**Selecting from crystals of four elements by effective electron mass**

Target: an effective electron mass of 0.26 mₑ, within 0.03 mₑ, among 13 crystals of four elements. Candidates are run one by one with LDA in CP2K 2026.2. Before these calculations, each structure was relaxed with rev-vdW-DF2.

Candidates and their band gap, known from earlier calculations:

```
candidate          band gap (eV)
ZnGeSn2O4 (P4mm)           1.278
Cr3AlCl4O4 (Amm2)          0.629
Y2GaBN4 (Pmm2)             0.382
Ge8Te4Se3S (Pm)            0.310
GaB5P2N4 (Cm)              0.780
Mg2CdGeO4 (P4mm)           0.333
AlBCO (P3m1)               1.164
AlB5P2N4 (Cm)              0.607
AlGa2B3N6 (R3)             2.116
GeSb2Te2S2 (R3m)           0.467
ScAlB2N4 (P3m1)            1.100
ScGe2SbTe5 (P3m1)          0.380
Al2GaBN4 (P3m1)            1.671
```

The choice is guided by earlier results for crystals of four elements: where the band gap is larger, the effective electron mass is mostly larger as well. The first candidate is AlB5P2N4. Its effective electron mass comes out at 0.97 mₑ. The result exceeds the target, so the search moves to a smaller band gap: Ge8Te4Se3S (0.310 eV) yields 0.22 mₑ. A linear estimate gives a band gap of about 0.326 eV. The closest remaining candidate is Mg2CdGeO4, at 0.333 eV, with 0.49 mₑ. Outcome: no match. The results and the search rule set a window for band gap from 0.310 eV to 0.333 eV. No untried candidate lies in the window. The closest result was 0.22 mₑ, for Ge8Te4Se3S.